At what strain along [0001] under uniaxial stress does the mean nearest-neighbour distance of GaInSbP (R3m) come to 2.6042 Å, within 0.0005 Å? I answered this with SevenNet-l3i5 calculations in SevenNet 0.13.0. Because the available runs cover just 0, +0.75, +1.5 and +2.25 %, the question can only be answered to the resolution of these settings.

I started at 0 %, which gives 2.6001 Å.
It is known that stretching a crystal usually moves its atoms apart. As the result up to this point was too low, this pointed towards +0.75 %, which gave 2.6041 Å.
This lies close enough to the target of 2.6042 Å, and the search was therefore stopped after two runs.